### Locating the biaxial strain in the (110) plane at which SrTiO3 (cubic perovskite) reaches a set minimum direct gap

At which biaxial strain in the (110) plane does the minimum direct gap of SrTiO3 (cubic perovskite) reach 4.18 eV, within 0.01 eV? We answer this with PBE0 calculations in Quantum ESPRESSO. All crystals entered the calculations in structures previously relaxed with PBEsol. Runs are possible only at 0, +0.8, +1.6 and +2.4 %, so the answer is limited to these settings.

The search begins at 0 %, which gives 4.45 eV.

Run one was made at the edge of the available settings. Its value was too high, which leaves settings on one side only. Setting +1.6 % comes next and gives 4.27 eV.

The straight line through the last two results meets the target at roughly +2.40 %. Running at the nearest setting, +2.4 %, gives 4.18 eV.

That meets the target of 4.18 eV within the tolerance. The search ends after three runs.